The aim here is to find the share of C replaced by Ge at which the lattice parameter c of SiC (wurtzite) comes to 6.4785 Å, within 0.0700 Å. Each step is an HSE06 calculation run in the unnamed plane-wave code. Since calculations could be done at 0, 16.7, 50, 83.3 and 100 % only, the question must be answered among these values.

We begin at 16.7 % and obtain 5.2671 Å. We are below the target, but one result is not enough to fix the direction. A run at 50 % gives 5.6950 Å.

We are closer but not there yet. Going further, to 83.3 %, yields 6.2040 Å. The step helped but was too small, so we continue to 100 % and find 6.4567 Å. We have thus reached 6.4785 Å within the tolerance, and the search finishes here.